**Finding the biaxial strain in the (0001) plane at which Si7GeC8 (R3m) attains a chosen mean nearest-neighbour distance**

The aim here is to find at which biaxial strain in the (0001) plane the mean nearest-neighbour distance of Si7GeC8 (R3m) comes to 1.883 Å, within 0.001 Å. I answer this with r2SCAN calculations in the unnamed code. Calculations can be carried out only at the following settings: -0.8, 0, +0.8 and +1.6 %.

I began at 0 % and obtained 1.890 Å. It is known that stretching a crystal usually moves its atoms apart. As my value so far was too high, I moved to -0.8 %, where the calculation gave 1.883 Å. This is close enough to 1.883 Å to fall within the tolerance, so no further runs were needed.